Among 12 crystals of space group I4/mmm, the one with a density of 10.936 g/cm³, within 0.600 g/cm³, was sought. The density was calculated for one candidate at a time at the r2SCAN level with VASP 6.6.1.

The candidates are listed below together with their known mean atomic mass.

| candidate | mean atomic mass (u) |
|---|---|
| BaBe2Sb2 | 79.8 |
| IrRe3 | 187.7 |
| ZrHf4N5 | 87.5 |
| Sc2InN3 | 41.1 |
| CeCu2Si2 | 64.7 |
| Ba3Ru2O7 | 60.5 |
| Cu8Pt | 78.2 |
| Ba2PdPbO4 | 81.5 |
| Cs2CdSnBr2Cl4 | 79.9 |
| Sr2Ti2As2OF2 | 52.8 |
| Au8Pt | 196.8 |
| Ca2ZnCl2O2 | 35.5 |

The choice of the next candidate was based on earlier results for crystals of space group I4/mmm, according to which a higher mean atomic mass is mostly accompanied by a higher density.

The calculation for Ca2ZnCl2O2, chosen as the first candidate, yielded 3.586 g/cm³.

Since the value fell short of the target, ZrHf4N5, with a higher mean atomic mass of 87.5 u, was calculated next, yielding 12.532 g/cm³.

A straight line through the last two results put the target at a mean atomic mass of about 78.2 u. Of the candidates left, Cu8Pt came nearest, at 78.2 u, and gave 10.850 g/cm³.

Agreement within the tolerance was thereby obtained, and the search among the crystals was ended after three runs.